This search finds the strain along [010] under uniaxial stress that gives Sc2AlGaO6 (Cm) a mean nearest-neighbour distance of 1.920 Å, within 0.001 Å. Each run is an r2SCAN calculation in VASP 6.6.1. Calculations are available only at -3, -2, -1 and 0 %.

The search starts at 0 %, which gives 1.924 Å. The value so far is too high. Since stretching a crystal usually moves its atoms apart, the next run uses −2 %, which gives 1.918 Å. Drawing a straight line through the last two points puts the target near −1.3 %. At −1 %, the nearest available setting, the value is 1.921 Å. This matches the target within the tolerance. The search ends here, after three runs.

The complete list of runs, in the sequence they were carried out, is given here.

| strain (%) | mean nearest-neighbour distance (Å) |
|---|---|
| 0 | 1.924 |
| −2 | 1.918 |
| −1 | 1.921 |